**Setting the volume per atom of CsMgCl3 (P6_3/mmc) by adjusting the strain along [0001] under uniaxial stress**

Which strain along [0001] under uniaxial stress brings the volume per atom of CsMgCl3 (P6_3/mmc) to 30.06 Å³, within 0.03 Å³? PBE calculations in VASP give the answer. The only available settings are -0.75, 0, +0.75 and +1.5 %.

At -0.75 %, the first run gives 29.89 Å³. The value so far is too low. Since stretching a crystal usually gives it more volume, the next run uses 0 %, which gives 30.06 Å³. The target, 30.06 Å³, is reached within tolerance, so the search ends here after two runs.